Picking one of the films that contain iron by its net spin moment per atom

The aim is to find, among 12 films that contain iron, one with a net spin moment per atom of 2.279 μB, to within 0.070 μB. Candidates are calculated one after another with r2SCAN, using VASP. These values rest on structures relaxed earlier with PBEsol. The density of states near the Fermi level of each candidate is known from earlier calculations:

```
candidate         crystal structure                     film  DOS within 0.2 eV of the Fermi level (states/eV per atom)
FePd(110)                    P4/mmm                    9.4 Å                                                      0.678
Fe5Ge3Sn2(10-10)                  –   7 Å, Sn at the surface                                                      0.658
MnFeNi(110)                    Pmmm                    6.0 Å                                                      0.895
FeNi2Ru(001)                      –   9 Å, Ru at the surface                                                      0.760
Fe3Pt(111)               Cu3Au type                    6.4 Å                                                      1.051
Fe3NiP2(100)                 Pmn2_1                    5.3 Å                                                      0.629
MnFe6(100)                     C2/m                    4.4 Å                                                      0.970
Fe2MoB4(001)                   Immm                    6.3 Å                                                      0.329
Fe2Ni5(100)                    C2/m                   15.0 Å                                                      0.930
FePt2Ru(110)                      –   8 Å, Ru at the surface                                                      0.725
Fe2BiAs3(100)                     –  10 Å, Bi at the surface                                                      0.570
MgFeRh2(110)                      –   8 Å, Mg at the surface                                                      0.423
```

For films that contain iron, earlier results suggest that density of states near the Fermi level and net spin moment per atom rise together: a higher density of states near the Fermi level usually means a larger net spin moment per atom. This is how the candidates are chosen.

For Fe3NiP2(100), the first candidate, the result is 1.148 μB. Below the target. Next is MnFe6(100), with a density of states near the Fermi level of 0.970 states/eV per atom, which is higher. The calculation gives 2.760 μB. A linear estimate through the last two points gives a density of states near the Fermi level of about 0.868 states/eV per atom. The remaining crystal closest to that is MnFeNi(110), at 0.895 states/eV per atom. It comes out at 2.346 μB. MnFeNi(110) comes out at 2.346 μB, close enough to 2.279 μB. In total three runs were needed.